**Which of the sheets that contain gallium meets a set band gap**

Which of 12 sheets that contain gallium has a band gap of 1.700 eV, within 0.080 eV? To answer this, MS2 calculations in GPAW 26.7.0 were run for one candidate at a time.

The mean nearest-neighbour distance of each candidate was known from earlier calculations and is listed below.

| candidate | mean nearest-neighbour distance (Å) |
|---|---|
| GaInTe2 | 2.673 |
| GaSe | 2.456 |
| GaGeTe | 2.512 |
| Ga3InS4 | 2.368 |
| GaIn3Te4 | 2.714 |
| GaIn3Se4 | 2.571 |
| Ga2SeS | 2.409 |
| GaIn3S4 | 2.452 |
| Ga2Te2Se | 2.659 |
| GaSbSe3 | 2.664 |
| GaInSe2 | 2.555 |
| GaN | 1.876 |

The choice of candidates followed a trend seen in earlier results for sheets that contain gallium: where the mean nearest-neighbour distance was larger, the band gap was mostly smaller. Candidate 1, GaIn3S4, gave a band gap of 2.234 eV. Too high. A larger mean nearest-neighbour distance was sought, and GaIn3Se4, at 2.571 Å, gave 1.972 eV. From the last two points, a straight line gave about 2.695 Å for the mean nearest-neighbour distance at the target. GaIn3Te4, with 2.714 Å, was nearest among those left and gave 1.688 eV. It matched 1.700 eV within the tolerance, which identified it as the crystal looked for. The search took three runs.